### Which of the crystals that contain carbon meets a target product of resistivity and mean free path

The task is to find which of 9 crystals that contain carbon has a product of resistivity and mean free path of 11.03 ×10⁻¹⁶ Ω m², to within 0.90 ×10⁻¹⁶ Ω m². Calculations with LDA in VASP give the product of resistivity and mean free path of one candidate at a time. Earlier calculations supply the volume per atom for all candidates, and the table below lists them.

```
candidate  structure  volume per atom (Å³)
TiVC2           R-3m                  9.09
TiC        rock salt                  9.70
WC           WC type                 10.20
TaC        rock salt                 10.83
HfTiC2          R-3m                 10.88
ZrC        rock salt                 12.55
NbC        rock salt                 10.86
TaC2          P6/mmm                  8.75
HfC        rock salt                 12.00
```

Earlier results for crystals that contain carbon show that those with a larger volume per atom mostly have a larger product of resistivity and mean free path, and this guides the choice of the next candidate.

1. The first candidate is TaC2, and its product of resistivity and mean free path is 4.31 ×10⁻¹⁶ Ω m².
2. The value lies below the target, and TiC, with a larger volume per atom of 9.70 Å³, comes next. The calculation yields 24.07 ×10⁻¹⁶ Ω m².
3. The linear estimate from the two latest results points to a volume per atom near 9.07 Å³. The closest remaining candidate is TiVC2, at 9.09 Å³, which yields 10.54 ×10⁻¹⁶ Ω m².

This matches the target of 11.03 ×10⁻¹⁶ Ω m², and the search stops after three runs.